Calculations with MACE-MPA-0 in MACE are made one candidate at a time, to find which of 12 crystals that contain scandium has an elastic constant C12 of 25.24 GPa, within 5.00 GPa. Each candidate's formation energy has been calculated before, and the values are listed below.

| candidate | formation energy (eV/atom) |
|---|---|
| ScCuTe2 (P3m1) | −0.79 |
| NaScZr2O6 (Fm-3m) | −2.78 |
| Sc2TiAlO6 (R32) | −3.16 |
| YSc2In2N5 (R3m) | −0.98 |
| RbScSiO4 (P6_3) | −3.05 |
| Sc2AlGaN4 (P3m1) | −1.28 |
| Sc2Al5InO12 (R3) | −3.05 |
| Lu4ScAl2GaO12 (R3) | −3.33 |
| CaScSi (P4/nmm) | −0.51 |
| YScIn2O6 (P-3m1) | −2.62 |
| ScTaGe2O8 (I-4) | −2.52 |
| Sc4C3N (Pm-3m) | −0.59 |

For crystals that contain scandium, earlier calculations suggest that the elastic constant C12 is mostly lower when the formation energy is higher. The choice of candidates follows that trend.

1. First up is Sc2AlGaN4, with a result of 110.35 GPa.
2. Since the value is above the target, CaScSi follows, its formation energy of −0.51 eV/atom being higher. It returns 24.53 GPa.

This is the crystal the search was looking for, found after two runs.